### Which thickness of a film with (001) faces brings SiO2 (rutile) to the set ionisation energy

Goal: find the thickness of a film with (001) faces at which the ionisation energy of SiO2 (rutile) reaches 6.801 eV, within 0.020 eV. Calculations with PBE+D3(BJ) in VASP answer this. Before these runs, all structures were relaxed using PBE. Runs are possible only at 4, 8.1, 12.1 and 16.2 Å.

First run at 16.2 Å gives 6.674 eV. First run at an end of the range: too low. Remaining settings all lie on one side, and 8.1 Å is next, with 6.815 eV. Close enough to 6.801 eV, and the search stops here.